# A crystal with a chosen band gap from among crystals that contain oxygen

This search covers 8 crystals that contain oxygen and targets a band gap of 4.337 eV within 0.200 eV. The band gap is calculated for each candidate in turn, with GLLB-SC in GPAW. We used structures previously relaxed at the PBEsol level. Each candidate's mean atomic mass is already available, as shown below.

```
candidate	structure	mean atomic mass (u)
SnSiO4	I4_1/amd	35.13
TiGeO4	P6_3mc	30.75
MgSnO3	R-3	38.20
MgGa2O4	spinel	32.54
MgZn7O8	P3m1	38.12
BaSrTi2O6	I4mm	41.67
Hf2TiO6	I4/mmm	55.65
SiGeO4	Pc	27.45
```

Since earlier results for crystals that contain oxygen mostly pair a higher mean atomic mass with a smaller band gap, we choose candidates accordingly. SiGeO4 comes first, and its band gap is 7.368 eV. The result is above the target. Next is BaSrTi2O6, with a higher mean atomic mass of 41.67 u, giving 3.880 eV. Drawing a straight line through the latest two results gives a mean atomic mass of about 39.81 u. We calculate MgSnO3 (38.20 u) and obtain 5.306 eV. No crystal matching the target of 4.337 eV was found. Following the search rule, the results point to a mean atomic mass between 38.20 u and 41.67 u, yet no untried candidate lies in that interval. The closest result was for BaSrTi2O6, at 3.880 eV.